I want the share of S replaced by Te at which CsGaS2 (C2/c) has a lattice parameter c of 6.214 Å, to within 0.040 Å. To find it, I run PBE calculations in GPAW 26.7.0. Runs are only possible at 0, 25, 50, 75 and 100 %.

A first run at 50 % yields 6.418 Å.

This is too high, and one run does not tell me which way to go, so I try 25 %. It gives 6.220 Å. The result lies within the tolerance, and I end the search.